Which biaxial strain in the (0001) plane gives ScInN2 (R-3m) the wanted minimum direct gap

We searched for the biaxial strain in the (0001) plane that gave ScInN2 (R-3m) a minimum direct gap of 3.864 eV, within 0.002 eV. The calculations used HSEsol in the unnamed plane-wave code. The geometries came from an earlier relaxation with PBEsol. Runs were possible only at -2.4, -1.6, -0.8 and 0 %.

At −0.8 %, the first run gave 3.832 eV.
The result fell short. We needed a second point, so we ran at −2.4 %. The value was 3.863 eV.
This was within the tolerance. The search stopped.